### Films with (010) faces that contain antimony screened by surface energy

Among 15 films with (010) faces that contain antimony, one with a surface energy of 0.597 J/m², within 0.030 J/m², was sought. Each candidate was calculated in turn with MACE-MPA-0 in MACE.

Earlier calculations had already given the mean nearest-neighbour distance for every candidate, as shown in the following table.

| candidate | crystal structure | film | mean nearest-neighbour distance (Å) |
|---|---|---|---|
| GaAlSb2(010) | Cm | 8.2 Å | 2.7487 |
| Y2Mn2AlSb(010) | Amm2 | 5.9 Å | 2.7299 |
| AlIn2SbP2(010) | Imm2 | 10.6 Å | 2.5232 |
| AlGa3Sb4(010) | Cm | 4.3 Å | 2.6432 |
| AlIn4SbP4(010) | Cm | 4.2 Å | 2.4725 |
| Al6Sb3As2P(010) | Cm | 6.2 Å | 2.4667 |
| Sb4Te5Se(010) | Cm | 6.3 Å | 2.8011 |
| Ge2Sb2Te5(010) | Cm | 12.0 Å | 2.8180 |
| NiSb2(010) | Pnnm | 15.9 Å | 2.5428 |
| Fe2SbAsS2(010) | P-1 | 10.8 Å | 2.2571 |
| Al3SbAsP(010) | Imm2 | 6.2 Å | 2.4285 |
| Sn5Sb(010) | Cm | 12.1 Å | 3.0434 |
| Al4InSbAs4(010) | Imm2 | 6.2 Å | 2.4978 |
| Ga3InSbAs3(010) | Cm | 8.3 Å | 2.5237 |
| AlIn2Sb2As(010) | Imm2 | 6.6 Å | 2.6575 |

In earlier results for films with (010) faces that contain antimony, those with a larger mean nearest-neighbour distance mostly had a lower surface energy, and this trend guided the search. The first candidate was GaAlSb2(010), with a surface energy of 0.310 J/m². This was too low, so a crystal with a smaller mean nearest-neighbour distance came next: Ga3InSbAs3(010), with a mean nearest-neighbour distance of 2.5237 Å. It gave 0.442 J/m². A straight line through the last two results put the target at a mean nearest-neighbour distance of about 2.2595 Å. Of the crystals left, Fe2SbAsS2(010) came nearest (2.2571 Å), and it gave 0.911 J/m². From the last two results, a straight line pointed to a mean nearest-neighbour distance of about 2.4356 Å. The remaining crystal closest to this was Al3SbAsP(010), with 2.4285 Å. Its result was 0.588 J/m². This crystal satisfied the target within the tolerance, and no further candidates were checked.